A crystal with a mean nearest-neighbour distance of 1.59 Å (tolerance 0.06 Å) is sought among 11 crystals of space group Cmcm. Each candidate is calculated in turn, using r2SCAN in the unnamed plane-wave code. Candidates and their mean atomic masses, known in advance:

```
candidate  mean atomic mass (u)
NbSi2                      49.7
Ti3Co2Si3                  43.2
Al3NiCuIr                  65.9
BaGe                      105.0
NaY2CuS4                   49.1
InBr                       97.4
Ti2Ta                      92.2
HfGe                      125.6
Ti2Nb                      62.9
C                          12.0
TiNi                       53.3
```

In earlier results for crystals of space group Cmcm, the mean nearest-neighbour distance is mostly larger where the mean atomic mass is higher. This was taken as a guide for the search among crystals of space group Cmcm. The first candidate is NbSi2. Its mean nearest-neighbour distance comes out as 2.52 Å. This is too high, so a crystal with a lower mean atomic mass is taken next: C, with 12.0 u. It gives 1.52 Å. Too low. Next is Ti3Co2Si3, whose mean atomic mass is higher (43.2 u). Result: 2.35 Å. Closest result so far: 1.52 Å, for C. By the guiding rule and the computed values, the wanted mean atomic mass should fall between 12.0 u and 43.2 u. No untried candidate is found there, so the search toward 1.59 Å is closed after three runs.